Using GPAW with LDA, we looked for the thickness of a film with (110) faces at which BaS (rock salt) attains a band gap of 1.63 eV, accepting results within 0.05 eV. Runs are available at 4.4, 8.9, 13.3 and 17.8 Å and at no other settings.

A first run at 17.8 Å returns 1.51 eV.

Because the first run was already at a limit of the range and came out too low, the remaining choices all fall on one side. 13.3 Å was next in line and produced 1.63 eV.

This is within the tolerance of the target value, so the search ends here after two runs.